## Films with (10-10) faces: screening by surface energy

Search among 11 films with (10-10) faces for a surface energy of 2.013 J/m², tolerance 0.090 J/m². Each candidate run separately with PBE in Quantum ESPRESSO 7.5. Known from earlier runs: the mean nearest-neighbour distance of each candidate. See the table.

| candidate | crystal structure | film | mean nearest-neighbour distance (Å) |
|---|---|---|---|
| ZrTa2C3(10-10) | P-3m1 | 8.4 Å | 2.09 |
| Al3Pt2(10-10) | P-3m1 | 11.0 Å | 2.50 |
| CsTlI2(10-10) | P-3m1 | 18.0 Å | 3.58 |
| MnZnTe2(10-10) | P-3m1 | 3.6 Å | 2.81 |
| Sc2AlN3(10-10) | P-3m1 | 5.4 Å | 1.94 |
| TaMoN2(10-10) | P-3m1 | 5.0 Å | 2.12 |
| MoN(10-10) | P6_3/mmc | 4.9 Å | 2.08 |
| CsInI2(10-10) | P-3m1 | 13.4 Å | 3.49 |
| Ti(10-10) | hcp | 10.2 Å | 2.84 |
| AlAg(10-10) | P-3m1 | 10.3 Å | 2.73 |
| YAgPb(10-10) | P-62m | 13.1 Å | 3.01 |

For films with (10-10) faces, a larger mean nearest-neighbour distance mostly goes with a lower surface energy. That is from earlier results. We use it to pick the next candidate.

First candidate: ZrTa2C3(10-10). Surface energy: 3.529 J/m². The value is too high. With a larger mean nearest-neighbour distance of 2.84 Å, Ti(10-10) is next and gives 2.051 J/m². This crystal is the one we wanted. Search done after two runs.